**Search for a target maximum instantaneous d-shell moment among crystals that contain tin**

Among 11 crystals that contain tin, I want the one whose maximum instantaneous d-shell moment comes to 1.6 μB within 0.1 μB. The maximum instantaneous d-shell moment is calculated with PBEsol+DMFT in w2dynamics 1.1.5 on the bands of Quantum ESPRESSO 7.5, candidate by candidate. Before these calculations I had relaxed all crystal structures with PBEsol. The calculations assume a paramagnet at 600 K.

Earlier calculations give the following maximum lasting d-shell moment for the candidates:

| candidate | structure | max. lasting moment of a d shell (μB) |
|---|---|---|
| MnSn | P6/mmm | 2.273 |
| PdSnH6 | R-3 | 0.000 |
| TiMnCo4Sn2 | P4/mmm | 3.552 |
| Mn3Ge2Sn | P6/mmm | 1.815 |
| PdSnF6 | R-3 | 1.830 |
| CoRu5Sn6 | C2/m | 0.976 |
| Ti3Sn | Pm-3n | 0.339 |
| MnCo2Sn | Heusler | 3.515 |
| FeSnPb | Ima2 | 1.566 |
| BaMn2Sn2 | I4/mmm | 3.565 |
| MnCu2SnS4 | I-4 | 4.370 |

Among crystals that contain tin, a larger maximum lasting d-shell moment has mostly gone with a larger maximum instantaneous d-shell moment in earlier results, so I let the maximum lasting d-shell moment guide my choice.

First candidate: MnSn. Its maximum instantaneous d-shell moment comes out as 2.8 μB.

That is above the target. I move to a smaller maximum lasting d-shell moment and take CoRu5Sn6 (0.976 μB), which gives 1.6 μB.

It matches 1.6 μB within the tolerance, so this is the crystal I wanted.